**A target mean nearest-neighbour distance among crystals that contain germanium**

Goal: among 13 crystals that contain germanium, one with a mean nearest-neighbour distance of 1.6399 Å, within 0.0400 Å. The mean nearest-neighbour distance is calculated per candidate with r2SCAN+D3(BJ) in the unnamed plane-wave code.

The following table gives the known mean atomic mass for each candidate.

```
candidate         mean atomic mass (u)
ZnGeN2 (P-6m2)                      42
GaGeTe3 (P-31m)                    105
Si3GeO8 (P3m1)                      24
GeSn2N4 (P2_1/m)                    52
ZrHfTiGeO8 (P2)                     43
La2MgGeO6 (R-3)                     47
GeS2 (P4_2/nmc)                     46
Ag2GeTeS2 (Imm2)                    80
TiTaSi3Ge (C2)                      64
ZnGeP2 (I-42d)                      50
GeSbTe3 (R-3)                      115
ZnGe2H6 (P2_1/c)                    24
ZrHfSiGeO8 (Pm)                     42
```

The search is guided by earlier results for crystals that contain germanium: where the mean atomic mass is higher, the mean nearest-neighbour distance is mostly larger too. For ZrHfSiGeO8, the first candidate, the calculation gives 1.7792 Å. This is too high, so the next candidate has a lower mean atomic mass: Si3GeO8, with 24 u. It gives 1.6083 Å. This is the crystal the search was looking for.